**Change in volume per atom of mercury-doped crystals: search for a target value**

Calculations with SevenNet-0 in SevenNet were made, one candidate at a time, to find which of 10 mercury-doped crystals had a change in volume per atom of 3.8 % within 0.2 %.

The table below lists the distance to the site's neighbours of each candidate, taken from earlier calculations.

```
candidate  crystal structure                                                               defect  mean distance to neighbours (Å)
Ti2AlGa                 Pmmm                                           Hg-doped, cell of 32 atoms                             2.89
InN              zinc blende                                           Hg-doped, cell of 32 atoms                             2.32
LaAlO3                I4/mcm                                           Hg-doped, cell of 40 atoms                             2.21
AlGaInN3                P3m1                                           Hg-doped, cell of 36 atoms                             2.22
Sc6InCd                P-6m2                                           Hg-doped, cell of 48 atoms                             3.17
GaAlAs2                   Cm                                           Hg-doped, cell of 36 atoms                             2.63
Mg5Te3Se2               R-3m                                           Hg-doped, cell of 30 atoms                             3.00
LiF                   I4/mmm  Hg-doped, +0.5% biaxial strain in the (001) plane, cell of 32 atoms                             2.53
Sc3AlN4                 R-3m                                           Hg-doped, cell of 32 atoms                             2.33
LaYAl2O6                Imm2                                           Hg-doped, cell of 40 atoms                             2.22
```

The candidates were ordered using earlier results for mercury-doped crystals: in those, a larger distance to the site's neighbours mostly meant a smaller change in volume per atom. Hg-doped GaAlAs2 came first and gave a change in volume per atom of 1.3 %. Since the value fell short of the target, Hg-doped Sc3AlN4, with its smaller distance to the site's neighbours of 2.33 Å, was taken next, giving 3.9 %. This one fell within the tolerance and was taken as the result of the search for 3.8 %.